The task is to find, among 9 crystals with the antifluorite structure, a crystal whose volume per atom is 14.4 Å³, to within 1.0 Å³. Each candidate is calculated in turn with r2SCAN in VASP 6.6.1.

The mean atomic mass is already known for every candidate and is listed in the table below.

```
candidate	mean atomic mass (u)
Si2Sb	59.31
Be2Sn	45.58
Be2Si	15.37
Be2C	10.01
K2Se	52.39
Mg2Si	25.56
Be2Ge	30.22
Tl2I	178.55
Hf2Si	128.35
```

Since earlier results for crystals with the antifluorite structure show that a higher mean atomic mass mostly goes with a larger volume per atom, we can use the mean atomic mass to guide the choice.

The first candidate is Mg2Si, with a volume per atom of 21.1 Å³. This is too high, so a crystal with a lower mean atomic mass comes next: Be2C, with 10.01 u. It gives 6.8 Å³. A straight line through the last two results puts the target at a mean atomic mass of about 18.27 u. Of the remaining candidates, Be2Si comes nearest, with 15.37 u, and gives 12.3 Å³. After three runs, it is worth taking stock. The rule behind the search, together with the values computed so far, places the wanted mean atomic mass between 15.37 u and 25.56 u. None of the candidates left to try has a value in that interval, so the search stops at this point. Of the crystals computed, Be2Si came closest, at 12.3 Å³.